At which strain along [001] under uniaxial stress does the mean nearest-neighbour distance of Ta2WMo2 (Fmmm) come to 2.7572 Å, within 0.0003 Å? We answer this with calculations using EAM in LAMMPS 22 Jul 2025. Calculations were possible only at -1.6, -0.8, 0, +0.8 and +1.6 %.

The first run, at 0 %, gives 2.7555 Å. The value so far is too low. Since stretching a crystal usually moves its atoms apart, the next setting should lie on the side that corrects this, so we try +1.6 %, which gives 2.7571 Å. That meets the target: at +1.6 % the value is 2.7571 Å, after two runs in total.